Search over pressure for a target density of TiAl (P4/mmm)

Calculations with PBEsol in the unnamed code were used to find the pressure giving TiAl (P4/mmm) a density of 4.23 g/cm³, within 0.03 g/cm³. No runs were possible between or beyond the listed settings, which were 0, 5, 10, 15 and 20 GPa.

At 0 GPa, the first run gave 3.94 g/cm³. The next setting, 5 GPa, was chosen on the side indicated by the fact that pressure raises the density, as the value so far was too low. It gave 4.09 g/cm³. From the last two runs, a linear estimate pointed to about 9.7 GPa. At 10 GPa, the nearest setting available, the result was 4.23 g/cm³. The result fell within the tolerance, and no further runs were needed.

A record of all runs, in the order in which they were performed, is given below.

```
pressure (GPa)	density (g/cm³)
0	3.94
5	4.09
10	4.23
```